Selecting among crystals of space group R3m by density

Which of 10 crystals of space group R3m has a density of 4.70 g/cm³, within 0.20 g/cm³? To answer this, the density is calculated for one candidate at a time with PBEsol in VASP. The table below gives the known mean atomic mass of each candidate.

```
candidate,mean atomic mass (u)
Hf2WSiO8,58.1
Ga4Sb2AsP,78.5
Al3B2As2P3,34.5
Al2Ga3SbAs4,68.5
MnBiO3,62.4
RbIO3,52.1
Lu2NiPtSb2,141.2
Cd4SnTe4Se,115.8
Zn2AsI,83.1
CoAgAsCl,69.3
```

Previous work on crystals of space group R3m shows that a higher mean atomic mass usually goes with a higher density. Within crystals of space group R3m, this serves as a guide when choosing which candidate to calculate.

For Zn2AsI, the first candidate, the density comes out at 5.16 g/cm³.

The result is above the target, which points to a crystal with a lower mean atomic mass. Ga4Sb2AsP, whose mean atomic mass is 78.5 u, gives 5.23 g/cm³.

The result for Ga4Sb2AsP moved away from the target, against the rule of thumb, so mean atomic mass is not all that counts. The search continues. Since the result exceeds the target, CoAgAsCl is chosen next for its lower mean atomic mass of 69.3 u. Its value is 6.80 g/cm³.

The value for CoAgAsCl departs from the target, contrary to expectation from its mean atomic mass. Other factors play a part, and the search proceeds. Since the result exceeds the target, RbIO3 is chosen next for its lower mean atomic mass of 52.1 u. Its value is 4.84 g/cm³.

Being within the tolerance, this crystal satisfies the search, and no further candidates are examined.